The task is to find, among 14 crystals that contain cadmium, one with a maximum zone-centre phonon frequency without LO shift of 196.66 cm⁻¹ within 7.00 cm⁻¹. The maximum zone-centre phonon frequency without LO shift is calculated with PET-OMat-S+D3(BJ) in UPET, candidate by candidate.

The candidates and their known mean atomic masses are listed below.

```
candidate,structure,mean atomic mass (u)
Cd4TeSeS2,Cm,90
Zn2CdTe2Se,I-4m2,96
CdAu2SnS4,I-42m,94
CdHgI4,P-4m2,137
Ga2CdGeAs4,I-42m,78
MgCdCl4,P2/m,46
Zn3CdSeS3,R3m,60
Ga2CdPbAs4,I-42m,95
CdSe,wurtzite,96
Sc4CdAs4S,R3m,62
Cd4SnS6,Cc,69
ZnCd6S7,I-4m2,69
MnCdS2,Cm,58
K4CdAsP,R3m,54
```

In earlier results for crystals that contain cadmium, the maximum zone-centre phonon frequency without LO shift is mostly lower where the mean atomic mass is higher. This is used to pick candidates.

MgCdCl4 comes first and gives 300.37 cm⁻¹.

Above target. The next candidate, Ga2CdGeAs4, has a higher mean atomic mass of 78 u and gives 266.28 cm⁻¹.

The result is above the target, so the next candidate has a higher mean atomic mass. Zn2CdTe2Se, at 96 u, gives 197.07 cm⁻¹.

The target of 196.66 cm⁻¹ is met, and the search ends with this crystal.